The aim is to find the shear strain between [110] and [001] that brings the mean nearest-neighbour distance of Al4Ni15Ge (P4/mmm) to 2.467 Å, within 0.001 Å. This is done by a sequence of calculations with PBEsol in VASP 6.6.1. The settings open to calculation are restricted to 0, +0.75, +1.5 and +2.25 %.

The search is begun at 0 %, where 2.487 Å is obtained. A value that is too high was obtained in the first run, which used the end point of the range of settings. The remaining settings all lie on one side of it, and +0.75 % is taken next. It gives 2.480 Å. A linear estimate from the last two runs places the target at about +2.14 %. The run is therefore made at +2.25 %, the nearest available setting, and yields 2.467 Å. The tolerance is thereby met, and no further runs are needed.